## Which crystal to pick among crystals that contain zinc for a target band gap

This entry follows a search among 15 crystals that contain zinc for a band gap of 2.00 eV, to within 0.10 eV. Each candidate was calculated in turn with LDA in CP2K. The table lists the mean nearest-neighbour distance of the candidates, as obtained in earlier calculations.

\begin{tabular}{lr}
\hline
candidate & mean nearest-neighbour distance (Å) \\
\hline
ZnSn5Se6 (Cmm2) & 2.75 \\
La2ZrZnO6 (R-3) & 2.12 \\
ZnSnSe2 (P-4m2) & 2.55 \\
Mg3Zn5Te2Se6 (P1) & 2.48 \\
ZrZnCu2 (Heusler) & 2.63 \\
Ca3ZnO4 (Pm-3m) & 2.31 \\
Zn2SiGeN4 (Pc) & 1.82 \\
Mg3Zn2HgO6 (Cm) & 1.97 \\
ZnSe3N (C2/m) & 2.01 \\
ZnCdHgS3 (P3m1) & 2.40 \\
MgZnO2 (Pmc2\_1) & 1.96 \\
ZrZn3 (I4/mmm) & 2.71 \\
ZnGa2Te4 (I-4) & 2.62 \\
Zn3CdSe3S (R3m) & 2.39 \\
Zn4Te2SeS (P-42m) & 2.42 \\
\hline
\end{tabular}

Earlier data on crystals that contain zinc point the way here. Those with a larger mean nearest-neighbour distance mostly show a smaller band gap. A first calculation for ZnSn5Se6 yields a band gap of 0.00 eV. Too low, so we looked for a smaller mean nearest-neighbour distance. The choice is Ca3ZnO4, whose mean nearest-neighbour distance is 2.31 Å, and the result is 1.15 eV. The last two results, joined by a straight line, suggest a mean nearest-neighbour distance of about 1.98 Å. The nearest candidate still available is Mg3Zn2HgO6 at 1.97 Å. It gives 0.68 eV. The result for Mg3Zn2HgO6 moved away from the target, against the rule of thumb, so the mean nearest-neighbour distance is not all that matters. The search continues. Since the value is too low, the next candidate should have a smaller mean nearest-neighbour distance. That is Zn2SiGeN4, at 1.82 Å, and it yields 3.07 eV. A straight-line estimate through the last two results lands at a mean nearest-neighbour distance of about 1.89 Å. Since MgZnO2, at 1.96 Å, is closest among the rest, it was run next and gave 1.95 eV. That settles it. This crystal is the one looked for, after five runs in total.